## Progress on finding the uniaxial strain along z that gives Al (fcc) the wanted pressure

The question for this part of the work was at what uniaxial strain along z the pressure of Al (fcc) comes to −0.9 GPa, within 0.1 GPa. We answered it with r2SCAN calculations in the unnamed code. Only the settings +0.5, +1, +1.5, +2, +2.5 and +3 % were available for runs, and no values between them have been computed.

At +0.5 %, the first calculation returned −0.5 GPa. Since stretching a crystal lowers the pressure in it, and the value found so far was too high, the search shifted to +1.5 %, where the result was −1.3 GPa.

Drawing a straight line through the two most recent results puts the target near +1.00 %. We therefore chose +1 %, which is as close as the settings allow, and found −0.9 GPa. Since this is within the tolerance, the search was complete.